Finding the right biaxial strain in the (0001) plane for a chosen volume per atom in SiO2 (P3_221)

The goal is a volume per atom of 12.36 Å³ for SiO2 (P3_221), give or take 0.02 Å³. The question is what biaxial strain in the (0001) plane gets there. We use PBE calculations in SIESTA 5.4.2 to find out. Runs were possible at a fixed set of settings only. These were -1, -0.5, 0, +0.5 and +1 %.

The first run is at 0 %. It gives 12.57 Å³. The search tries -0.5 % next and gets 12.46 Å³. The reason for this choice is simple. The value was too high, and stretching a crystal usually gives it more volume. A linear estimate from the last two results points to about -0.95 %. We run the closest setting, -1 %, and get 12.35 Å³. The value is within the tolerance. No further runs are needed.